**Screening single layers that contain selenium by minimum direct gap**

Question: which of 13 single layers that contain selenium has a minimum direct gap of 2.1 eV, within 0.1 eV? We calculate the minimum direct gap one candidate at a time, using r2SCAN+rVV10 in the unnamed code. Earlier calculations give the mean nearest-neighbour distance of each candidate. The table below lists them.

| candidate | mean nearest-neighbour distance (Å) |
|---|---|
| Pt4SeS3O4 | 2.205 |
| Th2SeS5 | 2.509 |
| SnSb2Te2Se2 | 2.896 |
| BiSbSe3 | 2.855 |
| Ga2Bi2Te2SeS3 | 2.613 |
| GaInSe2 | 2.509 |
| Bi2As2Te2SeS3 | 2.628 |
| GeSb2Te3Se | 2.907 |
| GeBi2Te3Se | 2.960 |
| BiSb5Te6Se3 | 2.978 |
| Ge2Sb4Te7Se | 2.933 |
| GaIn3Se3S | 2.521 |
| InSe | 2.642 |

We pick candidates using earlier results for single layers that contain selenium. In that group, a larger mean nearest-neighbour distance mostly means a smaller minimum direct gap.

For Th2SeS5, the first candidate, we get 2.5 eV.

Above target. The next choice is InSe, with a larger mean nearest-neighbour distance of 2.642 Å. Its result is 2.1 eV.

This crystal matches the target within the tolerance. The search is done.